Question: at which biaxial strain in the (0001) plane does the density of AlBN2 (P3m1) reach 3.520 g/cm³, within 0.009 g/cm³? Answered by calculations with PET-OMAD-S in UPET. Settings that can be run are limited to -3, -2, -1 and 0 %.

Run 1, at 0 %, gives 3.341 g/cm³.

So far the value is too low. The next run uses -1 %, chosen because stretching a crystal usually lowers its density. It gives 3.399 g/cm³.

A linear estimate gives about -3.1 %. Run at -3 %, nearest possible: 3.519 g/cm³.

The target was 3.520 g/cm³, and this result is within tolerance. Done.